For SiO2 (rutile), we look for the share of Si replaced by Hf that gives a density of 4.16 g/cm³ within 0.30 g/cm³, using PBEsol calculations in the unnamed code. We restrict the calculations to the settings 0, 25, 50, 75 and 100 %, since the setup admits no others.

We begin with a run at 50 %. It gives 7.35 g/cm³. This is too high, and one run does not show which way to go, so we make a second run at 0 %. It gives 4.23 g/cm³. With this result inside the tolerance around the target of 4.16 g/cm³, the search concludes after two runs.